Among 14 crystals of three elements, the search is for a crystal with a density of 4.3 g/cm³, within 0.1 g/cm³, and the candidates are taken one by one and calculated with PBE+U using GPAW. The mean atomic mass of each candidate is already known and is listed in the table below.

```json
[
  {"candidate": "TaSbO5", "structure": "Pm", "mean atomic mass (u)": 55},
  {"candidate": "AlAuO2", "structure": "R-3m", "mean atomic mass (u)": 64},
  {"candidate": "CoAgO2", "structure": "R-3m", "mean atomic mass (u)": 50},
  {"candidate": "PbClF", "structure": "half-Heusler", "mean atomic mass (u)": 87},
  {"candidate": "MgCdF4", "structure": "Cmmm", "mean atomic mass (u)": 35},
  {"candidate": "LiCoO2", "structure": "R-3m", "mean atomic mass (u)": 24},
  {"candidate": "ZrNbF6", "structure": "Fm-3m", "mean atomic mass (u)": 37},
  {"candidate": "GaCuS2", "structure": "P6_3/mmc", "mean atomic mass (u)": 49},
  {"candidate": "LiWO3", "structure": "cubic perovskite", "mean atomic mass (u)": 48},
  {"candidate": "AlCuO2", "structure": "R-3m", "mean atomic mass (u)": 31},
  {"candidate": "TaNbO5", "structure": "Pm", "mean atomic mass (u)": 51},
  {"candidate": "ZnCdF4", "structure": "Cmmm", "mean atomic mass (u)": 42},
  {"candidate": "CuClF", "structure": "half-Heusler", "mean atomic mass (u)": 39},
  {"candidate": "AlAgO2", "structure": "R-3m", "mean atomic mass (u)": 42}
]
```

The choice of candidates is guided by earlier results for crystals of three elements, in which the density is mostly higher where the mean atomic mass is higher.

1. The search opens with ZnCdF4, for which the density comes to 5.0 g/cm³.
2. Because the value exceeds the target, MgCdF4 is tried next, since its mean atomic mass of 35 u is lower. It returns 4.3 g/cm³.

This is accordingly the crystal that the search set out to find.